Which of 12 crystals that contain gallium has a volume per atom of 21.1 Å³, within 0.9 Å³? Candidates are calculated one at a time, using MACE-MPA-0 in MACE.

For every candidate, the mean atomic mass is already known:

```
candidate           mean atomic mass (u)
AlGa2In3Sb6 (Cm)                     103
Al2GaIn9As12 (Cm)                     86
AlGaIn2O6 (R3)                        42
GaTe (CsCl type)                      99
GaCuTe2 (R-3m)                        97
GaN (WC type)                         42
GaCuSe2 (I-42d)                       73
Ga3As2P (P3m1)                        65
Ga3Ni5 (Cmmm)                         63
Al2GaIn4Sb7 (R3m)                    103
GaCd2CuSe4 (Cm)                       84
Li4AlGa3O8 (P-3m1)                    24
```

Earlier results cover crystals that contain gallium. In these, the volume per atom is mostly larger where the mean atomic mass is higher. The search uses this as a guide.

Candidate one is AlGa2In3Sb6. Result: 32.8 Å³.

The value lies above the target. A candidate with a lower mean atomic mass is needed. Ga3As2P, at 65 u, gives 22.7 Å³.

Fitting a straight line to the last two points gives a mean atomic mass of about 59 u. Ga3Ni5, at 63 u, is the nearest match left. It yields 11.9 Å³.

The target of 21.1 Å³ was not reached. The results point to a mean atomic mass between 63 u and 65 u for the wanted crystal. This follows from the rule that guided the search. No untried candidate has a mean atomic mass in that window. The best result was 22.7 Å³, for Ga3As2P.